We seek the biaxial strain in the (0001) plane at which ZrCo6Si2Ge4 (P-6m2) has a density of 7.736 g/cm³. A deviation of 0.020 g/cm³ is accepted. The density is calculated with r2SCAN, using VASP 6.6.1. Only the settings 0, +1, +2 and +3 % can be computed. Values between them are not available.

We begin at 0 %. The result is 8.076 g/cm³.

So far the result is too high. It is known that stretching a crystal usually lowers its density. The search therefore moves to +2 %. The value there is 7.843 g/cm³.

A straight line through the last two runs reaches the target at about +2.9 %. The nearest available setting is +3 %. It gives 7.730 g/cm³.

The target of 7.736 g/cm³ is thus met. The search required three runs.